Using CP2K 2026.2 at the LDA level, I search 15 crystals of space group Pmm2 for a minimum optical phonon frequency of 20 cm⁻¹, with a tolerance of 5 cm⁻¹, calculating one candidate at a time.

The table gives the volume per atom of every candidate, as obtained in earlier calculations.

```
candidate      volume per atom (Å³)
Al2GaInSb4                    29.45
Hg4TeSe3                      29.51
InBSbAs                       22.12
Cr2BiIBr2                     25.81
AlGaIn2Bi2As2                 28.96
BAsC2                          8.90
Zn4Te3Se                      25.89
Al4SbAs3                      23.74
In2BrClO2                     19.69
Si2GeSn                       23.06
B4SbAsP2                      13.17
GaInSbP                       26.23
CdPbSeS                       30.25
InBAsP                        18.35
In3BAs2P2                     22.08
```

Earlier results for crystals of space group Pmm2 show that those with a larger volume per atom mostly have a lower minimum optical phonon frequency. I use this trend to guide the choice of the next candidate.

I start with B4SbAsP2, whose minimum optical phonon frequency comes out as 141 cm⁻¹. Since the value is too high, the next candidate should have a larger volume per atom. I take In3BAs2P2 (22.08 Å³), which yields 48 cm⁻¹. Following a straight line through the last two results, the target should lie near a volume per atom of 24.76 Å³. The closest remaining candidate, Al4SbAs3 at 23.74 Å³, gives 69 cm⁻¹. Al4SbAs3 does not follow the rule of thumb, indicating that factors other than the volume per atom also count. With the result above the target, I move to GaInSbP, whose volume per atom of 26.23 Å³ is larger. The calculation gives 48 cm⁻¹. The last two results, joined by a straight line, place the target at a volume per atom of roughly 29.55 Å³. I take Hg4TeSe3, whose volume per atom of 29.51 Å³ is closest, and obtain 17 cm⁻¹. I therefore take this crystal as the one I was looking for, since its result meets the target within the tolerance. In total I made five runs.